# Solution: choosing one of the crystals of space group P4/mmm that contain sulfur by its density of states near the Fermi level

I search 11 crystals of space group P4/mmm that contain sulfur for a density of states near the Fermi level of 0.35 states/eV per atom, allowing 0.01 states/eV per atom. One candidate at a time, I compute the density of states near the Fermi level with PBEsol in VASP 6.6.1. For each candidate I already know the mean nearest-neighbour distance from earlier calculations:

```
candidate,mean nearest-neighbour distance (Å)
Hg2SeS,2.77
BaTi2PbS6,2.55
BaTi2SnS6,2.54
GaCuS2,2.45
ZnPbSeS,2.79
BaMnSO2,2.25
SrTi2PbS6,2.55
CaTi2PbS6,2.53
Ti2GeSnS6,2.52
LuTi2S4I,2.43
CaYAsS,2.85
```

Among crystals of space group P4/mmm that contain sulfur, a larger mean nearest-neighbour distance has mostly gone with a lower density of states near the Fermi level in earlier results, and this guides my choice.

First I calculate LuTi2S4I: 0.48 states/eV per atom.

To bring the value down I need a larger mean nearest-neighbour distance, so I calculate BaTi2PbS6 (2.55 Å) and find 0.28 states/eV per atom.

I draw a straight line through the last two results. It meets the target at a mean nearest-neighbour distance near 2.51 Å, so I take Ti2GeSnS6, with 2.52 Å, and get 0.35 states/eV per atom.

This crystal is the answer, and I need no further candidates.